The mean nearest-neighbour distance of ZrO2 (P4_2/nmc) depends on the biaxial strain in the (001) plane, and the task is to find the setting at which it equals 2.088 Å within 0.001 Å. All calculations use PET-OMat-S in UPET. Runs can be carried out only at 0, +1, +2 and +3 %, so the answer has to be found among these settings.

Starting at 0 %, the calculation returns 2.078 Å. Stretching a crystal usually moves its atoms apart, as is known from physics. With the current value too low, this fixes the side on which the next setting lies, and +1 % was therefore run. Its result was 2.088 Å. This meets the target: at +1 % the result is 2.088 Å, close enough to 2.088 Å. The search took two runs.